The goal here is to find, among 11 crystals of three elements, a crystal with a mean nearest-neighbour distance of 2.723 Å, within 0.040 Å. Each candidate is calculated separately with PET-OMat-S in UPET. Before the search begins, the mean atomic mass is known for every candidate. The table lists these values.

```
candidate	mean atomic mass (u)
NaAsSe2 (R-3m)	64.0
VMnC (I-4m2)	39.3
Ti2VFe3 (P-3m1)	52.4
LaCo2Si (R-3m)	71.2
MgZn3O4 (Pm)	35.6
NiIr2Si6 (P-3m1)	68.0
Zn2CrAu (P4/mmm)	94.9
Pb2TeSe (R-3m)	155.2
Si3Ge3N8 (Pm)	29.6
TiCrN2 (P-3m1)	32.0
CuPtIr (half-Heusler)	150.3
```

We can narrow the search with a trend seen in earlier results for crystals of three elements: those with a higher mean atomic mass mostly also have a larger mean nearest-neighbour distance.

For LaCo2Si, the first candidate, the calculated mean nearest-neighbour distance is 2.488 Å. The value lies below the target. We therefore choose a crystal with a higher mean atomic mass, namely Zn2CrAu (94.9 u), which gives 2.705 Å. That is close enough to 2.723 Å, and the search among the crystals is complete.